The question is which of 10 crystals that contain mercury has a formation energy of -1.105 eV/atom, to within 0.040 eV/atom. We answer it with MACE-MPA-0 calculations in MACE 0.3.16, one candidate at a time. For each candidate, the mean nearest-neighbour distance is known from earlier calculations and appears in the table below.

| candidate | mean nearest-neighbour distance (Å) |
|---|---|
| Zn2HgO3 (P3m1) | 2.037 |
| Hg2BiBr (R-3m) | 3.104 |
| Mg2HgO3 (P-3m1) | 2.186 |
| TaHg3 (Cu3Au type) | 3.059 |
| HgCdTe2 (P6_3mc) | 2.879 |
| ZrHgCO (P3m1) | 2.070 |
| Mg4Zn3HgTe6Se2 (Cm) | 2.653 |
| Zn4HgS5 (I-4m2) | 2.385 |
| CsRbHgPdI6 (P4_2/mmc) | 3.007 |
| Hg3SeS2 (Cm) | 2.619 |

Among crystals that contain mercury, a larger mean nearest-neighbour distance mostly goes with a higher formation energy in earlier results. We use this trend to choose the next candidate.

A first calculation for ZrHgCO gives -0.557 eV/atom. Since the result is too high, the next candidate has a smaller mean nearest-neighbour distance. For Zn2HgO3 (2.037 Å), we obtain -1.100 eV/atom. With this result, the search finds the crystal that matches the target of -1.105 eV/atom.